Finding the biaxial strain in the (0001) plane at which Co2PBr (P-6m2) has the desired density

At what biaxial strain in the (0001) plane does the density of Co2PBr (P-6m2) reach 6.82 g/cm³, within 0.01 g/cm³? This is determined by calculations with PBEsol in SIESTA. Calculations are possible at -1.5, -1, -0.5 and 0 % and at no other settings.

The first run, at -0.5 %, gives 6.87 g/cm³. As stretching a crystal usually lowers its density, and the present result is too high, the setting 0 % lies on the appropriate side. Its run gives 6.82 g/cm³. Since this is within the tolerance, the search is closed, having taken two runs in total.